We search 8 sheets that contain tellurium for an effective electron mass of 0.105 mₑ, within 0.008 mₑ, using r2SCAN+D3(BJ) calculations in VASP 6.6.1, one candidate after another.

For each candidate, the minimum direct gap was obtained in earlier calculations. The values are collected here.

```json
[
  {"candidate": "WMoTeSe3", "form": "single layer", "minimum direct gap (eV)": 1.43},
  {"candidate": "Sb2Te3", "form": "2 layers", "minimum direct gap (eV)": 0.62},
  {"candidate": "GaIn3Te4", "form": "3 layers", "minimum direct gap (eV)": 0.99},
  {"candidate": "GaTeCl", "form": "3 layers", "minimum direct gap (eV)": 2.74},
  {"candidate": "Bi2Te3", "form": "3 layers", "minimum direct gap (eV)": 0.81},
  {"candidate": "TiGeTe6", "form": "2 layers", "minimum direct gap (eV)": 0.52},
  {"candidate": "Ga3In3TeSe5", "form": "2 layers", "minimum direct gap (eV)": 1.58},
  {"candidate": "Ga2TeS", "form": "2 layers", "minimum direct gap (eV)": 0.82}
]
```

In earlier results for sheets that contain tellurium, crystals with a larger minimum direct gap mostly show a larger effective electron mass. That is the rule used here to select candidates.

First, Ga2TeS is calculated, giving 0.206 mₑ. Too high. A smaller minimum direct gap is needed, so Sb2Te3 (0.62 eV) is next, giving 0.103 mₑ. Here the search ends, since this is the crystal we wanted.